The search covers 11 crystals of four elements and looks for a volume per atom of 17.08 Å³, allowing 0.40 Å³. Candidates are calculated singly with r2SCAN, using VASP.

For all candidates the mean atomic mass is known in advance, as the following table shows.

| candidate | mean atomic mass (u) |
|---|---|
| Si4Ge3Pb2C3 (P3m1) | 65.06 |
| Sc4CuAg3O8 (R-3m) | 43.44 |
| MgSiSnO5 (Amm2) | 31.39 |
| Ta5NbPtIr (Pmm2) | 173.12 |
| SiSnPbC (Pmm2) | 91.50 |
| Al2Ag2TeSe3 (C2) | 79.28 |
| Si8GeSnC6 (Pm) | 30.51 |
| YCuSO (Pmm2) | 50.13 |
| Ti2PtMoSi4 (Pm) | 62.39 |
| Si5GeSnC5 (Pm) | 32.65 |
| Si3Ge3PbC (R3m) | 65.17 |

Among crystals of four elements, earlier results show that those with a higher mean atomic mass mostly have a larger volume per atom. This guides the choice of the next candidate.

Beginning with Si3Ge3PbC, the workflow obtains a volume per atom of 20.05 Å³. Since the result lies above the target, a crystal with a lower mean atomic mass is taken next: Sc4CuAg3O8, at 43.44 u, which gives 13.62 Å³. The linear estimate from the last two results is a mean atomic mass of about 55.13 u. Among those left, YCuSO lies closest (50.13 u) and gives 17.09 Å³. This crystal is therefore the one the search was looking for, and the search ends after three runs.